We want the volume per atom of Ge3Sn5 (P-43m) to come to 29.096 Å³, give or take 0.050 Å³, and we look for the biaxial strain in the (001) plane that does this. Each run is a GFN1-xTB calculation in tblite. Keep in mind that runs are possible only at -2.4, -1.2, 0, +1.2 and +2.4 %.

We begin with 0 %, which gives 29.591 Å³. At this point the value is too high. Recall that stretching a crystal usually gives it more volume. Following this, we move to −1.2 %, which gives 29.338 Å³.

From the last two runs, a straight line suggests −2.3 %. We take the nearest available setting, −2.4 %, and obtain 29.063 Å³. Since this lies within the tolerance, we stop here.

The following table summarises the runs discussed so far, from first to last.

```json
[
  {"strain (%)": 0, "volume per atom (Å³)": 29.591},
  {"strain (%)": -1.2, "volume per atom (Å³)": 29.338},
  {"strain (%)": -2.4, "volume per atom (Å³)": 29.063}
]
```